## Solving for the biaxial strain in the (0001) plane at which YScAlN3 (P3m1) reaches a target density

The question is at which biaxial strain in the (0001) plane the density of YScAlN3 (P3m1) reaches 5.16 g/cm³. A tolerance of 0.01 g/cm³ is allowed. Calculations with PBEsol in VASP 6.6.1 answer it. We can run the calculation at -3, -2, -1 and 0 %, and at no other setting.

The search begins at 0 %. This gives 4.99 g/cm³. The value so far is too low. We know that stretching a crystal usually lowers its density. The next setting is therefore -2 %. It gives 5.15 g/cm³. This is within the tolerance. The search ends.